Crystals of space group I-4m2 that contain tin: search by mean nearest-neighbour distance

The task is to find, among 14 crystals of space group I-4m2 that contain tin, one with a mean nearest-neighbour distance within 0.02 Å of 2.77 Å. Each candidate requires a separate PBE calculation in GPAW 26.7.0. For every candidate the mean atomic mass is available in advance:

```
candidate   mean atomic mass (u)
SnBi2Te4                  149.58
SnBiSbS4                   82.53
Ge5Sn                      80.31
GaSn                       94.22
LaPdRuSn2                 116.76
SnSb2Te2S2                 97.36
SnAs2Te2S2                 83.98
Hf2Ge3Sn                  115.60
Si2GeSnC2                  45.26
YSnSbS4                    65.37
Ga2InSn3                  101.73
SiSn                       73.40
Si4GeSn                    50.61
SnBi2Te2S2                122.28
```

Earlier results for crystals of space group I-4m2 that contain tin show that those with a higher mean atomic mass mostly have a larger mean nearest-neighbour distance. This guides the choice of the next candidate.

Calculation begins with Ga2InSn3, which gives 2.92 Å. Too high. Next: SnBiSbS4, with a lower mean atomic mass (82.53 u). Result: 2.78 Å. This is the crystal sought. The search is complete after two runs.